This part asks at which biaxial strain in the (0001) plane the c-axis lattice thermal conductivity at 300 K of MgSe (wurtzite) comes to 19.47 W/(m K), with a tolerance of 0.08 W/(m K). To answer this, calculations were run with PBEsol in VASP 6.6.1. No settings other than -2, -1, 0, +1 and +2 % can be used in the calculations.

At 0 %, the first calculation gives 18.66 W/(m K).

The result lies below the target, but with only one run it is not clear which way to move. A second run at +1 % gives 19.27 W/(m K).

The change went the right way without reaching the target. Going further, to +2 %, gives 19.48 W/(m K).

This meets the target of 19.47 W/(m K) within the tolerance, and the search ends.

Interpolation between the runs gives about +1.95 % as the setting for exactly 19.47 W/(m K).